### Searching crystals of three elements for a target minimum direct gap

Which of 10 crystals of three elements has a minimum direct gap of 2.14 eV, within 0.07 eV? The minimum direct gap is calculated for one candidate at a time with HSE06+D3(BJ)-ATM in the unnamed plane-wave code. Each crystal structure had been relaxed with PBE+D3(BJ) beforehand. For every candidate, the mean atomic mass is known in advance:

| candidate | mean atomic mass (u) |
|---|---|
| W4MoS10 (Cm) | 77 |
| NbBiC2 (P6_3mc) | 81 |
| WMoSe4 (Pmmn) | 99 |
| AlB3N4 (Imm2) | 14 |
| ZnSnO2 (P4mm) | 54 |
| Ga2SeS (P-3m1) | 63 |
| Sn4Se3S5 (Pm) | 73 |
| ZnIn2S4 (P6_3mc) | 60 |
| In2SeS (P-3m1) | 85 |
| Al2SeS (P-3m1) | 41 |

Earlier results for crystals of three elements show that those with a higher mean atomic mass mostly have a smaller minimum direct gap. This guides the choice among the candidates.

Starting with AlB3N4, we obtain a minimum direct gap of 4.42 eV. The last value is too high. A higher mean atomic mass points to Sn4Se3S5, at 73 u, which gives 1.61 eV. The last two results, joined by a straight line, reach the target at a mean atomic mass of about 62 u. Next comes Ga2SeS, the closest left at 63 u, which gives 2.14 eV. The search stops here, since this crystal meets the requirement. It took three runs.